The goal here is to find the share of Cd replaced by Zn at which MgCd2Se3 (P3m1) has a lattice parameter a of 4.111 Å, within 0.008 Å. We answer this with PBEsol, using VASP 6.6.1. You may choose only among 0, 33.3, 66.7, 83.3 and 100 %, since no other settings can be run.

We start at 66.7 %. This gives 4.125 Å. We are above the target, but one run cannot tell us the direction. A second run at 83.3 % gives 4.087 Å. No available setting meets the tolerance. The neighbouring settings 66.7 % and 83.3 % give results on either side of 4.111 Å, and of these 66.7 % comes closest with 4.125 Å. Interpolating linearly between them, the target would be reached at about 73 %.